# How the strain along [1-100] under uniaxial stress can bring In4Se3S (P3m1) to a wanted band gap

At which strain along [1-100] under uniaxial stress does the band gap of In4Se3S (P3m1) come to 0.40 eV, within 0.01 eV? This question is answered here with PBE+D3(BJ) calculations in VASP. Only the settings -1, -0.5, 0, +0.5 and +1 % were available for the runs.

A first run was made at 0 % and gave 0.37 eV. Since the value is too low and a single run cannot tell which direction to move in, a second run at +0.5 % was needed, and it gives 0.34 eV. The last two runs give a straight line that meets the target at roughly -0.50 %, and the run at the closest available setting, -0.5 %, gives 0.40 eV. This is close enough to the target of 0.40 eV, so the search ended after three runs.